For PdPt3Ge4 (Pm), the question is which strain along [010] under uniaxial stress gives a uniaxial stress of 0.867 GPa within 0.200 GPa. It is answered with PET-OMAD-S calculations, run in UPET. Calculations can be run only at the settings -2, -1, +1 and +2 %, so the answer has to be taken from among these values.

At -1 %, the first run yields -0.873 GPa.

It is known that more stretching needs more tensile stress. As the value obtained so far is too low, the search moves to +1 %, and the result there is 0.770 GPa.

Since this falls within the tolerance, the search is complete after two runs.